### Matching a wanted maximum zone-centre phonon frequency without LO shift within crystals of space group Pmm2: a computational search

Which of 9 crystals of space group Pmm2 has a maximum zone-centre phonon frequency without LO shift of 138.44 cm⁻¹, within 9.00 cm⁻¹? We calculate the maximum zone-centre phonon frequency without LO shift one candidate at a time with PBEsol in Quantum ESPRESSO.

We start from the mean nearest-neighbour distance of the candidates, as found in earlier calculations.

```
candidate,mean nearest-neighbour distance (Å)
MgZnTeSe,2.54
GaInAsP,2.45
In6Sb5P,2.73
Si2GeSn,2.45
MgCdTeSe,2.66
YCuSO,2.16
BPC2,1.70
MgHgTeSe,2.66
HgPbTeSe,2.79
```

In earlier results for crystals of space group Pmm2, candidates with a larger mean nearest-neighbour distance were mostly those with a lower maximum zone-centre phonon frequency without LO shift. This informs which one we try next.

We start with Si2GeSn, which gives 447.23 cm⁻¹.

The result is above the target. Next is HgPbTeSe, with a larger mean nearest-neighbour distance of 2.79 Å, giving 137.29 cm⁻¹.

This crystal is the one we were looking for, and the search ends here after two runs.